The question here is which biaxial strain in the (10-10) plane sets the mean nearest-neighbour distance of AlCu (R-3m) to 2.6131 Å, within 0.0002 Å, and we answer it with PBE calculations in VASP. Only the settings 0, +0.8, +1.6 and +2.4 % are open to calculation.

The search begins at 0 %, where the result is 2.6126 Å.

The current result is too low. It is known that stretching a crystal usually moves its atoms apart. The search accordingly steps to +0.8 %, where the value becomes 2.6131 Å. The value falls within the tolerance, and the search concludes here.